A target density of states near the Fermi level among films with (100) faces

Among 13 films with (100) faces, the aim is to find one with a density of states near the Fermi level of 1.2 states/eV per atom, within 0.1 states/eV per atom. The density of states near the Fermi level is calculated with r2SCAN in the unnamed code, one candidate at a time. The starting point is the mean nearest-neighbour distance of each candidate, taken from earlier calculations. The table lists them.

| candidate | crystal structure | film | mean nearest-neighbour distance (Å) |
|---|---|---|---|
| Hf2TiN3(100) | P2_1/m | 16.2 Å | 2.133 |
| ThPt2B2C(100) | I4/mmm | 3.8 Å | 1.876 |
| ThAu2Si2(100) | I4/mmm | 4.3 Å | 2.613 |
| Ca2CuCl2O2(100) | I4/mmm | 9.6 Å | 2.294 |
| ThOsSi3(100) | I4mm | 8.4 Å | 2.499 |
| Al4CoNiRu2(100) | I4/mmm | 8.3 Å | 2.472 |
| RuB2(100) | Pmmn | 5.7 Å | 1.850 |
| BaPtSi3(100) | I4mm | 6.6 Å | 2.623 |
| LaYMg4Zn4(100) | – | 9 Å, Y at the surface | 2.716 |
| Nb8Sn(100) | I4/mmm | 9.8 Å | 2.735 |
| LaMg4ScZn4(100) | – | 9 Å, Sc at the surface | 2.692 |
| Ta6Nb(100) | C2/m | 10.3 Å | 2.764 |
| Li2InSbSe4(100) | I-4m2 | 13.9 Å | 2.697 |

The choice among candidates rests on a trend seen earlier for films with (100) faces. There, a higher density of states near the Fermi level mostly accompanies a larger mean nearest-neighbour distance.

First, Ca2CuCl2O2(100) is examined. Its density of states near the Fermi level is 0.1 states/eV per atom.

The value falls short of the target, so the search moves to a larger mean nearest-neighbour distance. The next candidate, Ta6Nb(100), has 2.764 Å. It yields 1.2 states/eV per atom.

With this result the sought crystal is found. The search is complete.